At which share of Ca replaced by Ba does the mean nearest-neighbour distance of Ca3SbN (Pm-3m) come to 2.8386 Å, to within 0.0100 Å? This question is addressed through MACE-MPA-0+D3(BJ) calculations carried out in MACE. Calculations can be carried out only at the following settings: 0, 33.3, 66.7, 83.3 and 100 %.

The initial run was made at 100 % and produced 2.9531 Å.

The first run used the setting at one end of the range, and its value came out too high. That leaves only the settings on one side, so 66.7 % is tried next. It gives 2.8110 Å.

Since the target falls between the values obtained at 66.7 % and 100 %, an intermediate setting, 83.3 %, was chosen next. The result was 2.8452 Å.

The result is within the tolerance, so no further runs are required.